This brief records a search for the biaxial strain in its plane that brings the work function of TiVSnS6 (single layer) to 5.96 eV, to within 0.01 eV, using r2SCAN as implemented in the unnamed plane-wave code. The structures used here are those obtained from an earlier relaxation with PBEsol. The admissible settings are limited to -2, -1, 0 and +1 %.

The first run, at 0 %, gives 5.98 eV.

Since the value is too high and the direction is not yet known, -1 % is tried next. The result is 5.96 eV. The value is sufficiently close to the target of 5.96 eV, and the search is complete after two runs.